Calculations with r2SCAN in the unnamed code are used to find the share of Br replaced by Cl that brings the density of InBr (Cmcm) to 4.78 g/cm³, within 0.04 g/cm³. Calculations are available only at the following settings: 0, 25, 50, 75 and 100 %.

At 75 %, the first run yields 4.40 g/cm³. Since the value is too low and its trend unknown, a second run is made at 25 %. It yields 4.77 g/cm³. The target of 4.78 g/cm³ is thus met within the tolerance, and the search stops here.